For TiNiSi (Pnma), we seek the biaxial strain in the (010) plane that brings the volume per atom to 12.73 Å³, allowing a deviation of 0.01 Å³. The values come from VASP calculations with PBEsol. Calculations are available at -1.5, -1, -0.5 and 0 % and at no other settings.

The first run, at -1.5 %, gives 12.59 Å³.

So far the result is too low. It is known that stretching a crystal usually gives it more volume, and this points the search toward -1 %. The value there is 12.66 Å³.

A straight line through the last two runs reaches the target at about -0.50 %. The nearest available setting is -0.5 %, which gives 12.73 Å³.

This lies within the tolerance of the target, and the search ends after three runs.